# Which of the crystals of space group C2/m has the wanted Fermi velocity

There are 9 crystals of space group C2/m to choose from. The aim is a Fermi velocity of 11.430 ×10⁵ m/s, within 0.300 ×10⁵ m/s. Candidates are calculated one after the other with LDA in CP2K.

The table below gives the volume per atom of each candidate, taken from earlier calculations.

```
candidate  volume per atom (Å³)
Al3Ni                    13.299
GaInSbP                  21.017
NaNiO2                    9.279
Al3Cu                    14.250
GaInSbAs                 22.051
InAs                     21.416
InSb                     26.004
MnFe3                     9.762
Se                       21.478
```

Earlier results suggest a rule that holds for crystals of space group C2/m. Where the volume per atom is larger, the Fermi velocity is mostly higher as well. We follow this rule in choosing candidates. We begin with NaNiO2. The result is 1.447 ×10⁵ m/s. The value is too low. A larger volume per atom is called for, so InSb comes next (26.004 Å³). The result is 11.648 ×10⁵ m/s. This crystal meets the requirement, and the search ends.